In this example we search among 11 crystals that contain oxygen. The goal is an elastic constant C33 of 197 GPa, within 9 GPa. We run MACE-MPA-0 calculations in MACE 0.3.16, one candidate after another.

We already know the formation energy for every candidate from earlier calculations. Here they are.

```
candidate,structure,formation energy (eV/atom)
Ba2CaTa3O9,P4/mmm,-2.9694
La2ScGaO6,P4/mmm,-3.1311
K2TaSbO6,P4/mmm,-2.2381
YBiTeO2,I4mm,-2.0340
Ga3InO6,R3,-1.9018
YScIn2O6,R3,-2.6816
LaTi2CuO6,P4/mmm,-2.7797
GaInO3,P6_3/mmc,-1.8821
ScInO3,R-3c,-2.5705
Zn2CdCuO4,P3m1,-1.1531
Rb6PbO5,I4mm,-1.1694
```

Earlier work on crystals that contain oxygen gives us a hint. If the formation energy is higher, the elastic constant C33 is mostly lower. We follow this hint when choosing.

1. Let us begin with La2ScGaO6. Its elastic constant C33 is 304 GPa.
2. This result is too high. So we pick a crystal with a higher formation energy. We choose ScInO3, whose formation energy is -2.5705 eV/atom. It gives 158 GPa.
3. A straight line through the last two results puts the target at a formation energy of about -2.7202 eV/atom. Of the remaining candidates, YScIn2O6 comes nearest (-2.6816 eV/atom), and it gives 199 GPa.

Here we have found the crystal we were looking for. No more candidates need checking.